Goal: a maximum zone-centre phonon frequency without LO shift of 247.39 cm⁻¹, within 20.00 cm⁻¹. Candidates: 12 crystals that contain indium. Method: MACE-MPA-0 in MACE, one candidate per run. Each candidate's mean atomic mass is known in advance. It is given below.

| candidate | mean atomic mass (u) |
|---|---|
| InCuO (P4_222) | 65 |
| Sc4In2BN7 (Imm2) | 37 |
| InCd2AsO2 (I4/mmm) | 74 |
| AlGa2InSb4 (Cm) | 96 |
| InAgS2 (R-3m) | 72 |
| YIn4N5 (C2/m) | 62 |
| InNi2Ag (F-43m) | 85 |
| AlInIr6 (P4/mmm) | 162 |
| In2CdSiO6 (P-6m2) | 47 |
| LiInS (P4/mmm) | 51 |
| Sc2GaInN4 (I4/mmm) | 41 |
| AlGa3InSb5 (Imm2) | 96 |

We choose by mean atomic mass. For crystals that contain indium, a higher mean atomic mass has mostly gone with a lower maximum zone-centre phonon frequency without LO shift. The calculation for AlGa2InSb4 comes first. It gives a maximum zone-centre phonon frequency without LO shift of 284.61 cm⁻¹. Too high. Next is AlInIr6, whose mean atomic mass is higher (162 u). The result is 243.33 cm⁻¹. This crystal fits. The search stops here.